Which pressure gives Sc2InN3 (P-3m1) a lattice parameter c of 7.80 Å? A result within 0.01 Å counts as a hit. Runs are made with PBE in VASP. The runs are limited to 0, 1.5, 3 and 4.5 GPa.

The first setting tried is 0 GPa. It yields 7.87 Å. The last result was too high. The next step follows from the fact that pressure usually shortens the lattice parameters. We therefore try 1.5 GPa. The run gives 7.85 Å. The last two runs give a linear estimate of about 5.2 GPa. The nearest available setting is 4.5 GPa. There we get 7.81 Å. The tolerance is met. The search took three runs in total.